The pressure at which the minimum direct gap of H15C14SO (P-1) reaches 0.515 eV, within 0.010 eV, is determined from rVV10 calculations performed with Quantum ESPRESSO 7.5. Only the settings 0, 1, 2 and 4 GPa were accessible to the calculations.

A value of 0.738 eV results from the initial calculation at 0 GPa.
The value from the first run at an extreme setting was found to be too high, which left settings on one side only. 1 GPa was taken next and gave 0.664 eV.
The last step went in the right direction but not far enough, so 2 GPa is tried next, giving 0.594 eV.
A straight line through the last two runs reaches the target at about 3.1 GPa. The nearest available setting, 4 GPa, gives 0.521 eV.
The result falls within the tolerance, and the search was terminated at this point.

The calculations described above are collected below, ordered as they were performed.

| pressure (GPa) | minimum direct gap (eV) |
|---|---|
| 0 | 0.738 |
| 1 | 0.664 |
| 2 | 0.594 |
| 4 | 0.521 |